Sought: which of 15 crystals of three elements has an effective electron mass of 0.548 mₑ, within 0.060 mₑ. The effective electron mass is calculated with WC in FLEUR MaX-R8.1, one candidate at a time. Structures were relaxed beforehand with PBE, not with the method used here.

The candidates and their minimum direct gap, taken from earlier calculations:

\begin{tabular}{lr}
\hline
candidate & minimum direct gap (eV) \\
\hline
LuAlO3 (R3c) & 5.1 \\
ZrHfO4 (P-4m2) & 4.3 \\
K4SnS4 (P-43m) & 1.9 \\
Zn5Se3S2 (I-4m2) & 1.2 \\
Sc3AlO6 (R3) & 4.4 \\
LaScO3 (P-3m1) & 3.0 \\
Si3CO8 (Cmmm) & 2.0 \\
ScInN2 (P3m1) & 1.3 \\
Ge3SnO8 (Cmmm) & 0.8 \\
B2TeS2 (I4\_1md) & 1.7 \\
Na2HCl (P4/mbm) & 3.2 \\
GaBiO3 (P6\_3/mmc) & 1.7 \\
YInN2 (I4\_1/amd) & 1.2 \\
PbClF (P4/nmm) & 3.3 \\
SrMgS2 (R-3m) & 2.9 \\
\hline
\end{tabular}

The choice was guided by earlier results for crystals of three elements: where the minimum direct gap is larger, the effective electron mass is mostly larger as well.

The search starts with GaBiO3, for which an effective electron mass of 0.303 mₑ is obtained. Below target, so the next candidate has a larger minimum direct gap: Si3CO8 at 2.0 eV, giving 0.515 mₑ. This crystal meets the target. The search was completed in two runs.